Determination of the biaxial strain in the (001) plane yielding a specified mean nearest-neighbour distance for SnPbO3 (I4/mcm)

The question is at which biaxial strain in the (001) plane the mean nearest-neighbour distance of SnPbO3 (I4/mcm) comes to 2.167 Å, within 0.001 Å. It was answered by calculations with PBEsol using VASP 6.6.1. Runs are restricted to the settings -1.5, -0.75, 0, +0.75 and +1.5 %.

A first run was made at 0 % and gave 2.173 Å. Because stretching a crystal usually moves its atoms apart, a value that is too high indicates on which side the next setting should lie. Accordingly, −0.75 % was tried, with a result of 2.167 Å. With this, the target was reached to within the tolerance after two runs in total.